A search of crystals of space group P-1 for a given Young's modulus

Among 8 crystals of space group P-1, which has a Young's modulus of 176 GPa, within 7 GPa? We calculate the Young's modulus for one candidate after another with MACE-MPA-0+D3(BJ) in MACE 0.3.16. Earlier calculations give the following values of formation energy for the candidates.

```
candidate       formation energy (eV/atom)
Ba2Sr2Zr3HfO12                     -3.5054
In2Ge4O11                          -1.6758
LiBH8O7                            -1.4449
H5SeC9ClO                          -0.1743
Ba2Sr2ZrHf3O12                     -3.5838
Sb2Te2Se                           -0.1935
In8SiGeO16                         -1.8044
Sb4Te3Se3                          -0.2050
```

The choice is guided by a trend seen in earlier results for crystals of space group P-1: a higher formation energy mostly comes with a lower Young's modulus. We begin with In2Ge4O11 and obtain 59 GPa. The result falls short of the target. We therefore choose Ba2Sr2Zr3HfO12, whose formation energy is lower (-3.5054 eV/atom), and obtain 209 GPa. The value exceeds the target, so the choice moves to a higher formation energy. In8SiGeO16 (-1.8044 eV/atom) gives 109 GPa. The search for a crystal with 176 GPa ends without a match. The rule and the results so far place the required formation energy between -3.5054 eV/atom and -1.8044 eV/atom. No untried candidate has formation energy in this range. The closest of the computed values was that of Ba2Sr2Zr3HfO12, namely 209 GPa.